Finding a wanted longitudinal speed of sound among crystals that contain antimony

Using r2SCAN in VASP, the longitudinal speed of sound is calculated for candidates from a set of 15 crystals that contain antimony, one after another, until one reaches 3.81 km/s within 0.07 km/s.

For each candidate, the mean nearest-neighbour distance has already been calculated. These values are given in the table that follows.

```json
[
  {"candidate": "Al2Ga2Sb2AsP", "structure": "Pm", "mean nearest-neighbour distance (Å)": 2.47},
  {"candidate": "GaHgSbS", "structure": "R3m", "mean nearest-neighbour distance (Å)": 2.48},
  {"candidate": "YSb", "structure": "NiAs type", "mean nearest-neighbour distance (Å)": 3.14},
  {"candidate": "Be2SiSnSb2As2", "structure": "P1", "mean nearest-neighbour distance (Å)": 2.38},
  {"candidate": "Al3GaSb2As2", "structure": "Pm", "mean nearest-neighbour distance (Å)": 2.53},
  {"candidate": "Ni3Sb", "structure": "Cu3Au type", "mean nearest-neighbour distance (Å)": 2.61},
  {"candidate": "InSb", "structure": "zinc blende", "mean nearest-neighbour distance (Å)": 2.84},
  {"candidate": "In3SbP2", "structure": "P3m1", "mean nearest-neighbour distance (Å)": 2.60},
  {"candidate": "Al3GaSbAs3", "structure": "R3m", "mean nearest-neighbour distance (Å)": 2.49},
  {"candidate": "InBSbN", "structure": "P3m1", "mean nearest-neighbour distance (Å)": 1.90},
  {"candidate": "AlB3Sb4", "structure": "Amm2", "mean nearest-neighbour distance (Å)": 2.34},
  {"candidate": "GaInSb2", "structure": "P-4m2", "mean nearest-neighbour distance (Å)": 2.72},
  {"candidate": "AlHgSbSe", "structure": "R3m", "mean nearest-neighbour distance (Å)": 2.55},
  {"candidate": "GaSb", "structure": "wurtzite", "mean nearest-neighbour distance (Å)": 2.65},
  {"candidate": "GaSb", "structure": "R-3m", "mean nearest-neighbour distance (Å)": 2.57}
]
```

Among crystals that contain antimony, a larger mean nearest-neighbour distance has mostly gone with a lower longitudinal speed of sound in earlier results, and the search makes use of this.

Starting with AlB3Sb4, the search obtains a longitudinal speed of sound of 5.51 km/s.

Because the last result is too high, the search moves to a crystal with a larger mean nearest-neighbour distance, namely InSb (2.84 Å). The result is 3.64 km/s.

A linear estimate from the last two results suggests a mean nearest-neighbour distance of roughly 2.79 Å. The closest remaining candidate is GaInSb2 (2.72 Å), which yields 3.83 km/s.

This crystal meets the target of 3.81 km/s within the tolerance, and the search ends after three runs.